The share of Zn replaced by Cd at which the volume per atom of MgZn5O6 (Cm) attains 14.34 Å³, to within 0.20 Å³, is to be determined. For this purpose, calculations are carried out with PBE using GPAW. The settings open to calculation are restricted to 0, 40, 60, 80 and 100 %.

A value of 15.99 Å³ results from the first run, at 100 %. A value that is too high was obtained in the first run, which used the end point of the range of settings. The remaining settings all lie on one side of it, and 60 % is taken next. It gives 14.39 Å³. This value lies within the tolerance of the target, so the search is concluded after two runs.